At which biaxial strain in the (001) plane does the mean nearest-neighbour distance of TaSiC2 (Pm) come to 1.925 Å, within 0.001 Å? We determine this with LDA in GPAW. Calculations are possible at -2, -1, 0, +1 and +2 % and at no intermediate or further settings.

A first calculation at +2 % gives 1.931 Å. The value so far is too high. Since stretching a crystal usually moves its atoms apart, the next run moves to +1 %, which gives 1.925 Å. This lies within the tolerance of the target, so the search ends.